Goal for ZrSnS4 (single layer): find the strain along the line at right angles to a shortest lattice vector under uniaxial stress at which its maximum zone-centre phonon frequency without LO shift reaches 351.1 cm⁻¹, within 0.4 cm⁻¹. We calculate this with PET-MAD-S 1.6+D3(BJ) in UPET 0.3.1. The available settings are limited to 0, +0.75, +1.5 and +3 %, and the answer must be sought among these.

Starting point 0 %, result 355.2 cm⁻¹.

Since the first run already used an extreme setting and its value was too high, the search can only move one way. +1.5 % is next and gives 351.0 cm⁻¹.

That is within the tolerance, so the search stops here after two runs.

Between the runs, interpolation gives about +1.464 % for exactly 351.1 cm⁻¹.